The 8 crystals of four elements considered here are calculated one at a time with revPBE in FLEUR MaX-R8.1, until one gives a band gap of 0.311 eV within 0.050 eV. Structural relaxation had been carried out earlier with r2SCAN.

For all candidates the mean atomic mass is available in advance:

```
candidate   structure  mean atomic mass (u)
BaGaGeH          P3m1                  70.2
YScAlN3          Imm2                  33.8
BaSrHf2O6       Fm-3m                  67.8
ZrHfMo2N4        Pmm2                  64.7
GaGePbH          P3m1                  87.6
Mg2ScNbO6      P4/mmm                  28.2
YScGaN3          Imm2                  40.9
Mg2ZnCdSe4       C2/m                  67.8
```

Earlier results for crystals of four elements show that those with a higher mean atomic mass mostly have a smaller band gap. This guides the choice of candidate.

The first calculation, for Mg2ZnCdSe4, yields 0.575 eV. With the result above the target, BaGaGeH follows, having a mean atomic mass of 70.2 u, which is higher. Its result is 0.306 eV. This crystal meets the target within the tolerance and is the one sought, found after two runs.